Here, PBE calculations in GPAW locate the strain along [001] under uniaxial stress that gives La2AlCu (P4/mmm) a volume per atom of 26.08 Å³ to within 0.01 Å³. Runs are possible at -1.5, -1, -0.5 and 0 % only.

The first run, at -0.5 %, gives 26.05 Å³. The value so far is too low. Since stretching a crystal usually gives it more volume, the search moves to 0 %, which gives 26.08 Å³. This result is close enough to 26.08 Å³, and the search ends after two runs.